Calculations with MACE-MPA-0 in MACE 0.3.16 determine the biaxial strain in the (0001) plane at which the mean nearest-neighbour distance of AlGaB2N4 (P3m1) comes to 1.6725 Å, within 0.0005 Å. Runs are available only at -1.5, -0.75, 0, +0.75 and +1.5 %.

A first calculation at −0.75 % yields 1.6699 Å.

So far the value was too low. The next setting, 0 %, lies on the side indicated by the fact that stretching a crystal usually moves its atoms apart. Its result was 1.6725 Å. The target of 1.6725 Å is met within the tolerance, and the search is complete.